Which shear strain between [1-100] and [11-20] brings the minimum direct gap of SiO2 (P6_3/mmc) to 5.462 eV, within 0.005 eV, can be answered with PBEsol calculations in Quantum ESPRESSO 7.5, and that is what was done here. The choice is restricted to 0, +1.5, +3 and +4.5 %, since those are the only settings at which runs can be made.

A first calculation at 0 % comes out at 5.478 eV. The first run used the setting at the very end of the range, and its result was too high, so the search continued with the settings on the only side left, beginning with +1.5 %. It gave 5.463 eV. This is close enough to the target of 5.462 eV, and the search ends after two runs.